**Finding the strain along a shortest lattice vector under uniaxial stress that gives Sb4Te2SeS3 (single layer) a target film height**

The target here is a film height of 6.84 Å for Sb4Te2SeS3 (single layer), accepted within 0.01 Å. Runs at different values of the strain along a shortest lattice vector under uniaxial stress are calculated with PBEsol in the unnamed plane-wave code until one meets it. Calculations are possible at 0, +1, +2 and +4 %. Settings in between these values are not covered.

The first run, at 0 %, gives 6.94 Å. The first run used the setting at one end of the available range, and its result was too high. Only settings on one side of it remain, so the next run uses +2 %, which gives 6.90 Å. The last two results define a straight line that reaches the target at about +5.0 %. Since the closest setting available is +4 %, the next run uses it and gives 6.85 Å. That is close enough to the target of 6.84 Å, and the search stops after three runs.